**Tuning the volume per atom of Ti (fcc) by biaxial strain in the (110) plane**

The question is which biaxial strain in the (110) plane brings the volume per atom of Ti (fcc) to 16.086 Å³, within 0.050 Å³. It is answered by PBEsol calculations carried out with VASP 6.6.1. Runs are available at -3, -1.5, 0, +1.5 and +3 % and at no intermediate or further settings.

At 0 %, the first calculation gives 16.583 Å³. The result so far is too high. Since stretching a crystal usually gives it more volume, the next run used -3 %, which gave 16.092 Å³. The result is within the tolerance, which ends the search. In total, two runs were needed.